Screening sheets that contain tellurium for a target electron affinity

Which of 14 sheets that contain tellurium has an electron affinity of 3.748 eV, within 0.050 eV? This was determined by calculating the electron affinity of one candidate at a time in GPAW with r2SCAN. The crystal structures had been relaxed beforehand with PBE, a different method from the one used here. The following table lists the previously calculated band gap of each candidate.

| candidate | band gap (eV) |
|---|---|
| ZrHf3Te4Se4 | 0.5 |
| TiTeSe | 0.5 |
| Bi2Te2Se | 1.1 |
| GeBi2Te4 | 1.2 |
| ZrHf2TeS5 | 0.4 |
| VRhSn2Te6 | 0.2 |
| Zr2Hf2Te3Se3S2 | 0.3 |
| Sc2Te3 | 0.9 |
| Hf2TeSeS2 | 0.3 |
| In2TeSe | 1.7 |
| PbBi2Te4 | 1.3 |
| ZrHf2TeSe3S2 | 0.5 |
| MnBi2Te4 | 1.1 |
| GaTe | 1.7 |

Since earlier results for sheets that contain tellurium show that a smaller electron affinity is mostly found together with a larger band gap, the candidates were chosen accordingly.

ZrHf3Te4Se4 was calculated first and gives 4.818 eV.

Too high a value is obtained, so the search moves to a larger band gap. In2TeSe, at 1.7 eV, gives 3.760 eV.

The search therefore stops here, since this is the crystal that was sought.